Goal: the biaxial strain in the (0001) plane at which NaRhO2 (R-3m) has an effective electron mass of 0.97 mₑ, within 0.01 mₑ. Calculations with PBEsol in GPAW. Runs are possible only at -3, -1.5, 0, +1.5 and +3 %.

Beginning at +1.5 %: 0.91 mₑ. Below target, direction unknown. Second run at 0 %: 0.85 mₑ. A straight line through the last two results points to about +3.0 %. +3 % is the nearest setting and gives 0.97 mₑ. This is within tolerance, and the search ends after three runs.

The runs are collected in the table below, earliest first.

| strain (%) | electron mass (mₑ) |
|---|---|
| 1.5 | 0.91 |
| 0 | 0.85 |
| 3 | 0.97 |